## Finding the strain along [110] under uniaxial stress at which Ca2GeO4 (I4/mmm) reaches a set volume per atom

Goal: a volume per atom of 11.45 Å³ for Ca2GeO4 (I4/mmm), within 0.01 Å³, by adjusting the strain along [110] under uniaxial stress. All runs use PET-OMAD-S+D3(BJ) in UPET. Only the following settings can be used for a run: 0, +0.5, +1 and +1.5 %.

The first run, at 0 %, gives 11.35 Å³. At this point the result was too low. It is known that stretching a crystal usually gives it more volume, so the next run used +1 % and gave 11.42 Å³. Drawing a straight line through the last two points, I expect the target at about +1.43 %. The run at +1.5 %, the nearest setting, gives 11.45 Å³. With that, the target is met and no further runs are needed.